## Choice of the share of Pb replaced by Sn for a prescribed mean nearest-neighbour distance of PbSe (rock salt)

At which share of Pb replaced by Sn does PbSe (rock salt) attain a mean nearest-neighbour distance of 3.0226 Å (tolerance 0.0050 Å)? This is addressed with MACE-MPA-0 calculations performed in MACE. Calculations are available only at the following settings: 0, 25, 50, 75 and 100 %.

An initial run at 0 % gives 3.1147 Å. With the first result, obtained at the end of the range, exceeding the target, the remaining candidates all lie on one side. 50 % follows and yields 3.0706 Å.

The target is not yet reached, though the direction is correct. At 75 % the result is 3.0476 Å. The change was in the right direction but insufficient. Continuing to 100 % gives 3.0228 Å. This meets the target of 3.0226 Å within tolerance, and the search stops.